### Pressure as a means to set the density of AlB3N4 (Imm2)

The target is a density of 2.638 g/cm³ ± 0.020 g/cm³ for AlB3N4 (Imm2). The required pressure is found from PET-OMat-S+D3(BJ) runs in UPET. Calculations are available only at 0, 2, 4 and 6 GPa.

At 4 GPa, the result is 2.545 g/cm³. The result so far is too low. Given that pressure raises the density, 6 GPa is run next and yields 2.630 g/cm³. This is within tolerance of the target, and no further runs are needed.